For Cu2HgSnSe4 (I-42m), the share of Se replaced by S required for a mean nearest-neighbour distance of 2.4982 Å within 0.0060 Å is located by successive MACE-MPA-0 runs in MACE. Calculations are available only at the following settings: 0, 25, 50, 75 and 100 %.

An initial run at 25 % gives 2.4224 Å.

The value falls short of the target, and the direction of change is not yet known. A run at 0 % gives 2.4994 Å.

The setting 0 % yields 2.4994 Å, which satisfies the target of 2.4982 Å. Two runs were needed.

The interpolated setting for exactly 2.4982 Å is about 0.4 %.